Here the task is to tune the shear strain between [001] and [100] until the mean nearest-neighbour distance of NiMo (Pmma) is 2.522 Å, within 0.003 Å. The runs are done with PET-MAD-S 1.6 in UPET 0.3.1. Keep in mind that runs exist for 0, +2.25, +4.5 and +6.75 % only.

Starting at 0 %, we obtain 2.584 Å. Our first run sat at the end of the range of settings, and its value came out too high. Only settings on one side remain, so we try +2.25 % next, which gives 2.567 Å. Fitting a straight line through the last two runs gives about +8.2 % for the target. The next run is therefore at +6.75 %, the nearest available setting, and gives 2.523 Å. This lies within the tolerance of the target, so no further runs are needed.